From 11 crystals of three elements, a crystal is to be identified whose elastic constant C12 is 138.70 GPa, within 8.00 GPa. The elastic constant C12 is obtained one candidate at a time from PBEsol calculations in VASP. Earlier calculations give the following values of volume per atom for the candidates.

```
candidate         volume per atom (Å³)
TaRuW2 (F-43m)                  15.583
RbLiS (P6_3/mmc)                24.378
Rb2MgF4 (I4/mmm)                16.065
AlIn3N4 (Pm-3m)                 11.695
AlB2N3 (P3m1)                    7.374
LiTaSe3 (R3c)                   21.374
ZnCdO2 (P-4m2)                  13.894
LaTlS2 (R-3m)                   28.014
Ga4In3Sb7 (R3m)                 31.192
Ta2MoN3 (P-6)                   11.052
Ni2BiAs (P-6m2)                 16.407
```

The choice is guided by earlier results for crystals of three elements: where the volume per atom is larger, the elastic constant C12 mostly takes a smaller value.

The first crystal calculated is AlB2N3, with a result of 153.54 GPa.

The value is too high. Taking AlIn3N4 next, whose volume per atom is 11.695 Å³ and thus larger, gives 136.39 GPa.

The target is reached with AlIn3N4, whose result is 136.39 GPa. This required two runs.